Suppose we want a crystal with an ionisation energy of 4.89 eV, give or take 0.08 eV, among 10 films that contain magnesium. We calculate the ionisation energy of the candidates one by one with PBEsol, using Quantum ESPRESSO 7.5.

The following table gives, for each candidate, the band gap found in earlier calculations.

| candidate | crystal structure | film | band gap (eV) |
|---|---|---|---|
| LiMgN(001) | Pnma | 7.5 Å | 0.17 |
| MgZn3CdS5(11-20) | R3m | 3.9 Å | 2.73 |
| MgHgO2(11-20) | P3m1 | 5.1 Å | 1.59 |
| MgHg4S5(100) | I-4m2 | 4.1 Å | 1.33 |
| MgZnSe2(11-20) | R3m | 12.2 Å | 2.08 |
| MgHg4Te5(100) | I-4m2 | 6.9 Å | 0.74 |
| MgZn3O4(010) | Cm | 8.1 Å | 1.72 |
| Mg2ZnCdS4(11-20) | R-3m | 9.2 Å | 0.75 |
| MgBeO2(11-20) | P3m1 | 10.5 Å | 3.52 |
| SrMg4PbC2O2(11-20) | – | 8 Å, Pb at the surface | 0.52 |

Among films that contain magnesium, earlier results show that the ionisation energy is mostly higher when the band gap is larger. This guided which candidate we tried.

We start with MgZn3CdS5(11-20). Its ionisation energy is 6.30 eV. The result is above the target. Following the rule of thumb, we turn to a smaller band gap and try MgHgO2(11-20) (1.59 eV), which gives 5.82 eV. We need to bring the value down, so the next crystal should have a smaller band gap. We pick MgHg4Te5(100) (0.74 eV) and get 4.89 eV. With this result the crystal meets the requirement, and the search stops.